Here is how I searched 14 sheets that contain selenium for an electron affinity of 4.96 eV, within 0.10 eV. The runs used MS2 in GPAW, one candidate at a time. All crystal structures come from an earlier relaxation with PBE.

From earlier calculations, the candidates have the following band gaps.

| candidate | band gap (eV) |
|---|---|
| GeBiSbSe4 | 0.908 |
| WMoSe2S2 | 1.581 |
| Ge2SeS | 1.451 |
| Bi2Se3 | 1.008 |
| Ge4SeS3 | 1.640 |
| GeSnSe2S2 | 0.516 |
| PtSe2 | 1.513 |
| As2Se3 | 0.825 |
| In2Se3 | 0.700 |
| Y2Se3 | 2.405 |
| GeSnSe4 | 0.467 |
| SiGeSe2S2 | 0.350 |
| SnSe | 1.154 |
| Ge4Se3S | 1.322 |

Earlier results help here. For sheets that contain selenium, those with a larger band gap mostly show a smaller electron affinity. So the band gap guides the search.

I started with SnSe, which gave 3.62 eV. The value was too low, so the next candidate needed a smaller band gap. SiGeSe2S2 has 0.350 eV. Its result was 5.82 eV. Drawing a straight line through the last two points gives a band gap of roughly 0.664 eV. In2Se3, at 0.700 eV, is the nearest one left. It gave 5.74 eV. The result was above the target. So I went to a larger band gap and chose Bi2Se3 (1.008 eV). That gave 5.13 eV. I stopped the search after four runs. We were aiming at 4.96 eV, and the crystal did not turn up. From the results and the search rule, its band gap should be between 1.008 eV and 1.154 eV. There is no untried candidate in that range. The nearest result was for Bi2Se3, at 5.13 eV.